Using GPAW at the r2SCAN level, we looked for a crystal among 13 crystals that contain tungsten whose effective electron mass is 1.369 mₑ, within 0.100 mₑ, one calculation at a time.

From earlier calculations, the candidates have the following minimum direct gaps:

| candidate | minimum direct gap (eV) |
|---|---|
| TiWO5 (I4mm) | 1.1 |
| Sr2ZnWO6 (Fm-3m) | 3.5 |
| HfWO5 (Pmn2_1) | 1.2 |
| Sr3WO6 (R-3) | 3.7 |
| WO3 (Cmcm) | 1.8 |
| Ba3WO6 (R-3) | 3.4 |
| BeWO4 (F-43m) | 5.6 |
| Ca3WO6 (R-3) | 3.8 |
| WMoO6 (Cmmm) | 0.5 |
| Zn6WMoN8 (Pm) | 2.8 |
| WSnO4 (P2_13) | 3.8 |
| HfWO5 (Pmm2) | 0.4 |
| MgWPb2O6 (Fm-3m) | 3.1 |

Earlier results for crystals that contain tungsten suggest that the effective electron mass is mostly larger where the minimum direct gap is larger, and the search uses this as a guide.

Starting with Ca3WO6, we obtain 1.640 mₑ.

That is too high, so next is a crystal with a smaller minimum direct gap: Ba3WO6, at 3.4 eV. It gives 0.958 mₑ.

Too low. A larger minimum direct gap should help, so Sr3WO6 (3.7 eV) comes next, giving 1.342 mₑ.

So Sr3WO6 is the answer, at 1.342 mₑ, found in three runs.